We seek the strain along [001] under uniaxial stress at which the uniaxial stress of GaAlSb2 (Cm) reaches 0.5 GPa within 0.1 GPa, using calculations with PET-OMAD-S in UPET 0.3.1. Calculations are available only at -1.6, -0.8, +0.8 and +1.6 %.

We start at −1.6 %, which gives −1.0 GPa. The result is too low. It is known that more stretching needs more tensile stress, which points to −0.8 %. The run at −0.8 % gives −0.5 GPa. From a straight line through the last two results, the target lies at about +0.80 %. We run at +0.8 %, the nearest setting available, and obtain 0.5 GPa. At +0.8 %, the result of 0.5 GPa meets the target. The search took three runs.